Target: a minimum direct gap of 4.646 eV, within 0.200 eV, among 15 crystals of three elements. Each candidate is calculated separately with PBE0 in VASP 6.6.1. Structures: relaxed with PBE prior to the calculations reported here. The following table gives the mean atomic mass, known beforehand, for every candidate.

```json
[
  {"candidate": "Zn5PbS6", "structure": "P3m1", "mean atomic mass (u)": 60.54},
  {"candidate": "ScAl5N6", "structure": "R32", "mean atomic mass (u)": 21.99},
  {"candidate": "Si5PbC6", "structure": "P3m1", "mean atomic mass (u)": 34.97},
  {"candidate": "MgZn5S6", "structure": "P3m1", "mean atomic mass (u)": 45.30},
  {"candidate": "Hg5Te3Se2", "structure": "I-4m2", "mean atomic mass (u)": 154.37},
  {"candidate": "Ti2CO6", "structure": "C222", "mean atomic mass (u)": 22.64},
  {"candidate": "HgPbSe2", "structure": "P-4m2", "mean atomic mass (u)": 141.43},
  {"candidate": "HfSi2O6", "structure": "C222", "mean atomic mass (u)": 36.74},
  {"candidate": "Sc2AlN3", "structure": "P-3m1", "mean atomic mass (u)": 26.49},
  {"candidate": "SnSiO4", "structure": "P2", "mean atomic mass (u)": 35.13},
  {"candidate": "Ta3VO10", "structure": "Pm", "mean atomic mass (u)": 53.84},
  {"candidate": "ScAgS2", "structure": "R3m", "mean atomic mass (u)": 54.24},
  {"candidate": "HfGeO4", "structure": "P2_1", "mean atomic mass (u)": 52.52},
  {"candidate": "HfSiC2", "structure": "P6_3mc", "mean atomic mass (u)": 57.65},
  {"candidate": "LaY3O6", "structure": "Pm", "mean atomic mass (u)": 50.16}
]
```

The selection uses a trend seen in earlier results for crystals of three elements: a higher mean atomic mass mostly comes with a smaller minimum direct gap.

Run 1: Zn5PbS6, minimum direct gap 2.687 eV. This is too low, so a crystal with a lower mean atomic mass is next: ScAl5N6, with a mean atomic mass of 21.99 u. It gives 4.718 eV. This crystal satisfies the tolerance for the target value 4.646 eV, which ends the search after two runs.